### Search over pressure for a set density in HfSi3O8 (Fmm2)

Question: which pressure brings the density of HfSi3O8 (Fmm2) to 2.663 g/cm³, within 0.008 g/cm³? Method: PBE in CP2K 2026.2. The settings that can be computed are 0, 1.5, 3 and 6 GPa.

The first calculation is done at 0 GPa. It gives 2.628 g/cm³.

A value that is too low calls for a change of setting. It is known that pressure raises the density. This points to 1.5 GPa. With 1.5 GPa, the value is 2.666 g/cm³. That is within the allowed distance from 2.663 g/cm³. The search is complete.